This search covers 12 crystals that contain beryllium. The aim is a volume per atom of 10.677 Å³, within 0.500 Å³, calculated with SevenNet-l3i5 in SevenNet 0.13.0, one crystal after another. Known beforehand for all candidates, the mean atomic mass is:

```
candidate          mean atomic mass (u)
BeO (wurtzite)                       13
BeAu4O6 (R-3m)                       81
ZnBe2F6 (C222)                       22
BeS (wurtzite)                       21
ZnBeO2 (I-42d)                       27
CaBe2CS (P3m1)                       20
La2YScBe4O10 (P1)                    34
ZnBe2Cl6 (C222)                      33
NaBe2BO3F2 (R32)                     15
MgBeO2 (P3m1)                        16
MnBeSeS (Pmm2)                       44
MgBeGe2As4 (I-4)                     60
```

Within crystals that contain beryllium, earlier results show that a higher mean atomic mass mostly means a larger volume per atom. The search relies on this rule for these crystals only.

Starting candidate CaBe2CS. Result: 13.056 Å³. Above target, so a lower mean atomic mass is next: NaBe2BO3F2 (15 u) gives 11.008 Å³. This is the crystal we want, and the search ends.